Calculations with PBEsol, performed in Quantum ESPRESSO 7.5, are used to locate the biaxial strain in the (001) plane at which ScIn3 (Cu3Au type) has a Fermi velocity of 5.97 ×10⁵ m/s, within 0.01 ×10⁵ m/s. Calculations are available only at the following settings: -2, -1, 0, +1 and +2 %.

A first calculation at +2 % yields 6.02 ×10⁵ m/s.

With the extreme setting of the first run giving too high a result, every remaining candidate lay on a single side of it. Of these, 0 % was tried next, and the calculation returned 5.94 ×10⁵ m/s.

The two latest results, joined by a straight line, suggest about +0.7 %. At +1 %, the closest available value, the calculation gives 5.97 ×10⁵ m/s.

With this result inside the tolerance, the search is complete after three runs.